Which of 15 crystals with the antifluorite structure has a linear thermal expansion coefficient at 300 K of 25.5 ×10⁻⁶/K, within 0.8 ×10⁻⁶/K? To answer this, the linear thermal expansion coefficient at 300 K is calculated for one candidate at a time with PBEsol in Quantum ESPRESSO 7.5.

Previous calculations give the formation energy for each of the candidates. These values are set out in the table that follows.

| candidate | formation energy (eV/atom) |
|---|---|
| Hg2Ge | 0.16 |
| Rb2Te | −0.99 |
| Al2Pt | −0.86 |
| Rb2S | −1.04 |
| Pd2Si | −0.66 |
| In2Pd | −0.42 |
| In2Pt | −0.49 |
| Na2Te | −0.89 |
| K2S | −1.09 |
| Li2S | −1.37 |
| Na2S | −1.07 |
| K2Te | −1.00 |
| Rh2P | −0.82 |
| Ca2Pb | −0.55 |
| Ga2Pt | −0.58 |

Earlier results for crystals with the antifluorite structure show that those with a higher formation energy mostly have a smaller linear thermal expansion coefficient at 300 K. This trend, which holds for crystals with the antifluorite structure, guides the choice of candidates.

1. Beginning with Hg2Ge, the result is 22.2 ×10⁻⁶/K.
2. The value is too low. A crystal with a lower formation energy is taken next, In2Pt (−0.49 eV/atom), and gives 11.2 ×10⁻⁶/K.
3. This goes against the rule of thumb: In2Pt lies further from the target, showing that formation energy is not the whole story. The search goes on. Since the result falls short of the target, K2S is chosen next for its lower formation energy of −1.09 eV/atom. Its value is 25.9 ×10⁻⁶/K.

This is the crystal sought, as its value is close enough to 25.5 ×10⁻⁶/K.